The task is to find the strain along [0001] under uniaxial stress at which the volume per atom of Al2CoPt (P3m1) reaches 13.97 Å³, within 0.01 Å³. This is determined by calculations with PBEsol in VASP. Calculations are available only at the following settings: 0, +1, +2 and +3 %.

Run 1 at +3 % gives 14.10 Å³. So far the value is too high. It is known that stretching a crystal usually gives it more volume. The next setting is therefore +2 %, which gives 14.03 Å³. The linear estimate is +1.1 %. The next run is therefore at +1 %, and it gives 13.97 Å³. This is within the tolerance, and the search ends.

For reference, the runs are tabulated below in the order in which they were carried out.

| strain (%) | volume per atom (Å³) |
|---|---|
| 3 | 14.10 |
| 2 | 14.03 |
| 1 | 13.97 |